**Finding the biaxial strain in the (0001) plane that gives Al2AsP (P3m1) a target minimum direct gap**

We search for the biaxial strain in the (0001) plane that brings the minimum direct gap of Al2AsP (P3m1) to 1.2 eV within 0.1 eV, using PBE in VASP. Runs are available at 0, +1.2, +2.4 and +3.6 % and at no other setting.

At 0 %, the first calculation yields 1.9 eV. With the first run at an end setting already too high, the search continues in the one direction left open. It tries +2.4 % and obtains 1.5 eV.

From the last two runs, a linear estimate puts the target at about +4.2 %. The run at +3.6 %, the nearest available setting, returns 1.2 eV. This falls inside the tolerance, and no further run is needed.